I looked for a crystal among 10 crystals that contain arsenic whose density is 7.870 g/cm³, allowing 0.200 g/cm³ either way, using rSCAN in VASP 6.6.1 on one candidate at a time.

Each candidate is listed with its mean atomic mass, known beforehand.

\begin{tabular}{lr}
\hline
candidate & mean atomic mass (u) \\
\hline
Tl3AsS3 (R3m) & 112.03 \\
Ga5AsP4 (I-4m2) & 54.74 \\
Al2GaAsP2 (Imm2) & 43.43 \\
AlAsO4 (P3\_221) & 27.65 \\
AlInAs2 (P-4m2) & 72.91 \\
FeAs2 (Pnnm) & 68.56 \\
NbAs (I4\_1md) & 83.91 \\
In4As3P (Amm2) & 89.38 \\
GaAs (NiAs type) & 72.32 \\
Y2Be3As4 (P-6m2) & 56.06 \\
\hline
\end{tabular}

Among crystals that contain arsenic, a higher mean atomic mass has mostly gone with a higher density in earlier results, so I let that guide which candidate to try. The first run, on AlAsO4, gives 3.346 g/cm³. Too low, so I move to a higher mean atomic mass and pick NbAs (83.91 u). The result is 7.881 g/cm³. I stopped here, since this crystal fits the target of 7.870 g/cm³.